We ask at which pressure the minimum direct gap of GaInO3 (P6_3/mmc) reaches 1.78 eV, within 0.01 eV, and answer with PBE calculations in GPAW 26.7.0. PBEsol supplies the relaxed structures on which these calculations rest. Runs are available at 0, 1.5, 3 and 6 GPa and at no other setting, so the answer must be one of these.

Our first setting is 0 GPa. It gives 1.72 eV. Our first choice is the setting at one end of the range, and the result is too low. Only one side is left to search. We continue with 3 GPa, which gives 1.85 eV. We fit a straight line to the last two runs and read off about 1.4 GPa. The run at 1.5 GPa, nearest to that, gives 1.79 eV. This is within the tolerance, so the search stops here.

For reference, the table sets out all the runs so far, from first to last.

```
pressure (GPa)  minimum direct gap (eV)
0                                  1.72
3                                  1.85
1.5                                1.79
```